**On the pressure needed for a given lattice parameter c in AlBN2 (R3m)**

Which pressure gives AlBN2 (R3m) a lattice parameter c of 14.01 Å, within 0.01 Å, is determined here by calculations with PET-OMat-S in UPET 0.3.1. Runs could be performed at 0, 2.5, 5 and 10 GPa and at no other settings.

To begin with, a run at 10 GPa gives 13.93 Å. The value so far was too low. Since pressure usually shortens the lattice parameters, the next run moved to 2.5 GPa, which gave 14.04 Å. On a straight line through the two latest results, the target falls at about 4.5 GPa, and the run at 5 GPa, the nearest available setting, gives 14.00 Å. Since this is within the tolerance of the target value, the search was complete after three runs.

For reference, the following table gathers every run described above in the sequence in which it was made.

```
pressure (GPa)  c (Å)
10              13.93
2.5             14.04
5               14.00
```